Search among films with (11-20) faces for a given electron affinity

Goal: find one of 16 films with (11-20) faces with an electron affinity of 4.857 eV, within 0.070 eV. Candidates are calculated one by one with LDA in VASP 6.6.1. The table lists the band gap of each candidate from earlier calculations.

| candidate | crystal structure | film | band gap (eV) |
|---|---|---|---|
| LiGaO2(11-20) | R-3m | 4.3 Å | 2.0 |
| YSc2AlN4(11-20) | R3m | 4.7 Å | 1.1 |
| CsICl2(11-20) | R-3m | 12.0 Å | 2.1 |
| GaInSbAs(11-20) | P3m1 | 6.4 Å | 0.3 |
| Mg2SeS(11-20) | R3m | 18.2 Å | 2.8 |
| CdHgTeSe(11-20) | P3m1 | 4.4 Å | 1.7 |
| Ga3As2N(11-20) | P3m1 | 7.4 Å | 0.8 |
| MgZn2CdO4(11-20) | P3m1 | 6.5 Å | 1.5 |
| Al2BiAs(11-20) | R3m | 8.4 Å | 0.7 |
| GaInN2(11-20) | P3m1 | 10.0 Å | 0.8 |
| GaInSb2(11-20) | P3m1 | 6.6 Å | 0.4 |
| GaSb(11-20) | wurtzite | 10.7 Å | 0.8 |
| ScGaN2(11-20) | R-3m | 6.2 Å | 1.1 |
| SrAgAs(11-20) | P6_3/mmc | 4.4 Å | 0.6 |
| BeGeAs2(11-20) | R3m | 7.6 Å | 0.2 |
| PbS(11-20) | NiAs type | 12.2 Å | 0.4 |

In earlier results for films with (11-20) faces, the band gap and the electron affinity mostly move in opposite directions. A larger band gap points to a smaller electron affinity. This guides the search. Candidate 1 is PbS(11-20), with a result of 4.020 eV. This falls short. The next candidate, BeGeAs2(11-20), has a smaller band gap of 0.2 eV. Its result is 4.977 eV. A straight line through the last two results puts the target at a band gap of about 0.2 eV. Among those left, GaInSbAs(11-20) comes nearest (0.3 eV). It gives 4.823 eV. This is the one that was looked for. The search stops after three runs.